## Screening of crystals of space group C2 that contain oxygen for a given effective hole mass

From a set of 11 crystals of space group C2 that contain oxygen, a crystal with an effective hole mass of 2.140 mₑ, within 0.100 mₑ, is to be found. For this, PBEsol calculations in Quantum ESPRESSO are carried out on one candidate after another.

The band gap of each candidate is known from earlier calculations and is listed below.

```
candidate      band gap (eV)
WSnO5                    2.4
Mg3Zn2HgO6               0.9
AuAsP2O7                 2.0
LaScHf2O7                4.1
ScInCu2W4O16             0.8
NaLiTa2Ge2O10            3.4
ScInSi2O7                3.6
K2SnPbO3                 1.2
SiGe2SnO8                2.9
CsRb3O4                  1.8
KNa2Ti2AgO6              1.9
```

The choice of the next candidate is guided by earlier results for crystals of space group C2 that contain oxygen, in which a larger band gap is mostly accompanied by a larger effective hole mass. The search starts with WSnO5, for which the calculation gives 3.030 mₑ. As the value is too high, a candidate with a smaller band gap is selected, namely CsRb3O4, with 1.8 eV. Its result is 2.104 mₑ. The result matches the target of 2.140 mₑ within the tolerance, so this crystal is the one sought, found after two runs.